# Search among crystals that contain nitrogen for a given minimum direct gap

Sought: a crystal, out of 11 crystals that contain nitrogen, whose minimum direct gap is within 0.100 eV of 6.297 eV. Method: DD-RSH-CAM. Program: VASP 6.6.1. One candidate per run. Structures: relaxed with PBEsol prior to the calculations reported here. For all candidates the mean atomic mass is available in advance, as listed below.

\begin{tabular}{lrr}
\hline
candidate & structure & mean atomic mass (u) \\
\hline
MgTiN2 & I-42d & 25.05 \\
TiZnN2 & I-42d & 35.32 \\
HfSi5N8 & I-4 & 30.78 \\
Si5GeN8 & I-4 & 23.22 \\
ScGaIn2N4 & R3m & 50.04 \\
ZrSi5N8 & I-4 & 24.55 \\
ScAlIn2N4 & R3m & 44.70 \\
TiCdN2 & I-42d & 47.07 \\
CaTiN2 & I-42d & 28.99 \\
Si5SnN8 & I-4 & 26.51 \\
YScIn2N4 & R3m & 52.44 \\
\hline
\end{tabular}

Among crystals that contain nitrogen, a higher mean atomic mass mostly goes with a smaller minimum direct gap, according to earlier results. The choice of the next candidate follows this trend. Run 1: MgTiN2, minimum direct gap 4.307 eV. The value is below the target. The next candidate, Si5GeN8, has a lower mean atomic mass (23.22 u) and gives 6.306 eV. With a deviation from 6.297 eV inside the tolerance, this crystal is the one sought.